Which share of S replaced by Te gives CdS (zinc blende) a density of 5.5 g/cm³, to within 0.1 g/cm³? This is determined by calculations with PBEsol in VASP. Only the settings 0, 25, 50, 75 and 100 % are available for runs.

Starting at 75 % gives 5.7 g/cm³. Since one run cannot show the direction, and the value is above the target, the next run is at 100 %. It yields 5.8 g/cm³. A straight line through the last two runs reaches the target at about 25 %. The nearest available setting is 25 %, which gives 5.2 g/cm³. The target is bracketed by 25 % and 75 %. Running at 50 %, in between, gives 5.5 g/cm³. This is within the tolerance, and the search ends after four runs.